# On locating a prescribed defect formation energy among point defects in crystals that contain scandium

The aim is to identify, among 12 point defects in crystals that contain scandium, one with a defect formation energy of 4.317 eV within 0.400 eV. The candidates are calculated one after the other with SevenNet-l3i5 in SevenNet.

The table below lists the outward shift of the neighbours of the candidates, as obtained in earlier calculations.

| candidate | crystal structure | defect | mean outward shift of neighbours (Å) |
|---|---|---|---|
| ScGaN2 | R-3m | Ga vacancy, +1% biaxial strain in the (0001) plane, cell of 27 atoms | 0.16 |
| ScTaFeCo | P4mm | Co-on-Ta antisite, cell of 32 atoms | −0.06 |
| ScGaO3 | Cm | Ga-on-Sc antisite (6-fold site), cell of 30 atoms | −0.08 |
| YScInN3 | P3m1 | In vacancy, cell of 23 atoms | 0.12 |
| Sc3ZrN4 | Pm-3m | N vacancy (next to 4 Sc and 2 Zr), cell of 31 atoms | 0.07 |
| Ba2ScTaO6 | P4/mmm | O vacancy (next to 2 Sc), cell of 29 atoms | 0.14 |
| Sc3AlN4 | C2/m | Al vacancy, cell of 31 atoms | 0.21 |
| Sc5Al3N8 | P-6m2 | Al-on-Sc antisite (site 3 of 3), cell of 48 atoms | −0.13 |
| Sc2AlGaO6 | R3 | Al vacancy, cell of 39 atoms | 0.22 |
| Sc3InN4 | C2/m | N vacancy (next to 6 Sc), cell of 31 atoms | 0.13 |
| ScInO3 | R-3 | Sc vacancy, cell of 39 atoms | 0.20 |
| YSc2InN4 | C2/m | N vacancy (next to 2 In, 3 Sc and 1 Y), cell of 31 atoms | 0.02 |

For point defects in crystals that contain scandium, a larger outward shift of the neighbours has mostly been found to go with a higher defect formation energy in earlier results, and the choice of the next candidate is guided accordingly.

As the first candidate, the Al vacancy in Sc2AlGaO6 is taken. Its defect formation energy comes out as 10.694 eV. To lower the result, a crystal with a smaller outward shift of the neighbours is required, and the N vacancy in YSc2InN4, with 0.02 Å, is selected. It gives 2.087 eV. A straight line through the last two results places the target at an outward shift of the neighbours of about 0.07 Å. Of the candidates left, the N vacancy in Sc3ZrN4 comes nearest, with 0.07 Å, and it gives 4.096 eV. With this, the crystal that was sought has been found.